This report tracks a search for the share of Te replaced by S that brings the lattice parameter a of AlTe (rock salt) to 5.556 Å within 0.030 Å, using r2SCAN in VASP. At present, runs can be done only at 0, 25, 50, 75 and 100 %.

The first result, at 75 %, is 5.376 Å.

Too low. One point gives no direction, so the second run is at 25 %, giving 5.704 Å.

A straight line through the last two results meets the target at about 48 %, so we run at the nearest available setting, 50 %, and get 5.557 Å.

The target, 5.556 Å, is met within tolerance. Search complete.